**Searching crystals of three elements for a crystal with the band gap I need**

Out of 11 crystals of three elements, which one has a band gap of 1.766 eV within 0.200 eV? Candidates are calculated one at a time with PBE in GPAW 26.7.0 to answer this. These calculations start from structures that had already been relaxed with PBEsol. For all candidates the mean atomic mass is known in advance, as shown in the following table.

| candidate | structure | mean atomic mass (u) |
|---|---|---|
| AlGa5P6 | P31m | 47 |
| TaNbP2 | Cm | 84 |
| SiGeO4 | P6_3mc | 27 |
| Ru2SiGe | P4/mmm | 76 |
| ZrHfO4 | I4_1md | 56 |
| NbAlO4 | P2_1/c | 31 |
| Mn3CuN | Pm-3m | 48 |
| TaVO5 | Pmn2_1 | 45 |
| GePb4C | Cm | 152 |
| Ag5Br2Cl3 | Immm | 81 |
| Cu4I3Cl | Cm | 84 |

Among crystals of three elements, earlier results indicate that a higher mean atomic mass usually goes with a smaller band gap. That trend is used to guide the search.

Starting with TaNbP2, the calculation gives 0.000 eV.

The value falls short, so the next choice is TaVO5, whose mean atomic mass of 45 u is lower. Its result is 1.644 eV.

Since this meets the target value 1.766 eV, the search is finished.